### Screening crystals of four elements for a given effective hole mass

Which of 13 crystals of four elements has an effective hole mass of 0.63 mₑ, within 0.05 mₑ? To answer this, I calculated the effective hole mass of one candidate after another with PBEsol in SIESTA 5.4.2.

Earlier calculations provide the minimum direct gap for each candidate, as listed in the following table.

```
candidate      structure  minimum direct gap (eV)
Bi2SeCl2O          P-4m2                     1.44
Mg2GaIn3O8          R-3m                     1.82
Ga8SbAs6P           Pmm2                     0.44
Mg3Zn2CdTe6         P3m1                     1.23
ZnSiSbP       I2_12_12_1                     0.40
Zr2ZnPbS6           Pmm2                     1.62
Ba3ZrSn2O9        P4/mmm                     1.66
ScAl2InN4           P4mm                     0.71
LaYAl2O6          P4/mmm                     3.22
La2ScAlO6           C2/m                     3.98
SrZrAl2O6         P4/mmm                     2.29
K2CaSiO4           I-42m                     3.89
Cs4GePb3Br12       Im-3m                     1.18
```

In earlier results for crystals of four elements, the ones whose minimum direct gap is larger mostly have an effective hole mass that is larger. This trend, which I apply only within crystals of four elements, guided the choice.

1. Starting with Ga8SbAs6P, I obtain 0.08 mₑ.
2. To raise the result, I turned to Bi2SeCl2O, which has a larger minimum direct gap of 1.44 eV. Its result is 0.64 mₑ.

With this result, the crystal meets the target value 0.63 mₑ, and no further candidates were needed.